The aim is to find, among 15 crystals that contain aluminium, one with an effective electron mass of 0.507 mₑ, to within 0.020 mₑ. Candidates are calculated one after another with SCAN, using GPAW.

The band gap of each candidate is known from earlier calculations:

| candidate | band gap (eV) |
|---|---|
| Al2GaInSb4 (Cm) | 0.55 |
| AlAuSe2 (I-42d) | 0.47 |
| AlCuSe2 (I-42d) | 1.46 |
| AlAs (zinc blende) | 1.75 |
| Al2CuAuSe4 (I-4) | 0.97 |
| GaAlN2 (P3m1) | 3.33 |
| NaAlO2 (P6_3/mmc) | 2.23 |
| AlBN2 (P3m1) | 4.85 |
| Al3AsP2 (P3m1) | 1.67 |
| AlGa4As5 (I-4) | 1.13 |
| AlGa2InAs4 (P-4m2) | 0.74 |
| Al2SbAs (P-4m2) | 1.02 |
| Al2SbP (P-4m2) | 0.90 |
| AlAgO2 (P6_3/mmc) | 1.85 |
| AlCuO2 (P6_3/mmc) | 2.21 |

The choice is guided by a trend seen earlier for crystals that contain aluminium. Those with a larger band gap mostly show a larger effective electron mass.

We start with AlGa2InAs4. Its effective electron mass comes out as 0.051 mₑ. Below the target. Next is GaAlN2, with a band gap of 3.33 eV, which is larger. The calculation gives 0.239 mₑ. Too low, so a larger band gap is wanted next. AlBN2, with 4.85 eV, gives 0.488 mₑ. AlBN2 comes out at 0.488 mₑ, close enough to 0.507 mₑ. In total three runs were needed.